Here we search 14 crystals that contain platinum for one with a density of 14.8 g/cm³, accepting a deviation of 0.3 g/cm³. The calculations, made one candidate at a time, use EAM in LAMMPS. We already know the mean atomic mass of all candidates. It is listed below.

```
candidate     structure  mean atomic mass (u)
Fe3CoPt3             Cm                   116
Fe2Co3Cu2Pt7       P4mm                   127
AlPtMo6            Pm-3                   100
CoNi8Pt3           Pmmm                    93
CoCu6Pt          P4/mmm                    79
CoNi4Pd8Pt3         R3m                   108
Pd3Pt5           I4/mmm                   162
Co2PdPt            Pmmm                   105
Fe2Ni3Pd2Pt        Pmm2                    87
Fe2CoNi8Pt         Amm2                    70
CoNi4PdPt2         Pmmm                    99
AgAu2PdPt2         Amm2                   166
Co3Ni2Pt2        I4/mmm                    98
FeNiPt             P3m1                   103
```

For crystals that contain platinum, earlier results suggest a simple rule: where the mean atomic mass is higher, the density is mostly higher as well. We let this rule guide the search.

To begin with, we calculate Fe2Ni3Pd2Pt and find a density of 11.6 g/cm³.

This is too low, so we next choose a crystal with a higher mean atomic mass: Fe2Co3Cu2Pt7, whose mean atomic mass is 127 u. It gives 16.4 g/cm³.

A linear estimate from the last two results suggests a mean atomic mass of roughly 114 u. Among those left, Fe3CoPt3 is the nearest, at 116 u. Its result is 15.5 g/cm³.

From a straight line through the last two results we estimate a mean atomic mass of about 107 u. The best match among the remaining crystals is CoNi4Pd8Pt3 (108 u), for which we find 13.0 g/cm³.

At this point the search has no crystal to propose. With 14.8 g/cm³ as the goal, the results so far and the rule we followed indicate a mean atomic mass between 108 u and 116 u for the wanted crystal. None of the remaining candidates has a value in that range. For reference, the closest result was that of Fe3CoPt3, at 15.5 g/cm³.